PBEsol calculations in SIESTA 5.4.2 are used to find the pressure at which the band gap of BP (wurtzite) equals 0.976 eV to within 0.020 eV. Runs are available at 0, 4, 8 and 16 GPa and at no other settings.

At 16 GPa, the starting point, the calculation yields 0.572 eV. With the starting setting at the edge of what is available and its result below the target, the search can only proceed in one direction. It moves to 4 GPa, where the calculation returns 0.859 eV. From the last two results, a linear estimate places the target at roughly −0.9 GPa. The run at 0 GPa, the nearest available setting, yields 0.965 eV. The result is close enough to the target of 0.976 eV, and no further runs are needed.